For WSi2 (I4/mmm), we search for the biaxial strain in the (100) plane that brings the volume per atom to 13.42 Å³, within 0.02 Å³. Each run uses PET-OMat-S in UPET 0.3.1. Only the settings -2.25, -1.5, -0.75 and 0 % are available for a run, and the search stays within them.

The search begins at -0.75 %, which gives 13.54 Å³. So far the value is too high. We know that stretching a crystal usually gives it more volume. This points to -2.25 % as the next setting, and it yields 13.27 Å³. Drawing a straight line through the last two results, we expect the target at about -1.42 %. The closest setting we can use is -1.5 %, which yields 13.41 Å³. With this value inside the tolerance, no further run is needed.